We look for a formation energy of -0.089 eV/atom, within 0.010 eV/atom, among 12 crystals of space group Pm that contain antimony. One crystal is calculated at a time. The method is PBEsol, and the program is VASP.

The table below lists the volume per atom of each candidate. These values come from earlier calculations.

| candidate | volume per atom (Å³) |
|---|---|
| Ga3InSb3P | 27.8 |
| Si3GeSn2Sb8 | 30.3 |
| Al2GaIn5Sb2As6 | 27.6 |
| Al2GaInSb2As2 | 27.1 |
| Al3GaSb2As2 | 25.9 |
| Ga6In6SbAs2P9 | 23.7 |
| AlGa3InSb5 | 30.0 |
| TaNbSb2O10 | 13.8 |
| Al5GaSb3As3 | 25.9 |
| Al8Sb3As2P3 | 24.2 |
| NiAg11Sn3Sb | 17.8 |
| GaIn3SbAs2P | 27.5 |

For crystals of space group Pm that contain antimony, earlier data link volume per atom and formation energy. A larger volume per atom mostly comes with a higher formation energy. The search follows this link. The search starts with Al5GaSb3As3. The result is -0.229 eV/atom. The value falls short of the target. The search moves to a larger volume per atom. Al2GaInSb2As2 has 27.1 Å³ and gives -0.189 eV/atom. From a straight line through the last two results, the volume per atom should be about 30.1 Å³. AlGa3InSb5, with 30.0 Å³, is the nearest one left. It gives -0.089 eV/atom. This crystal meets the target. No further candidates were checked.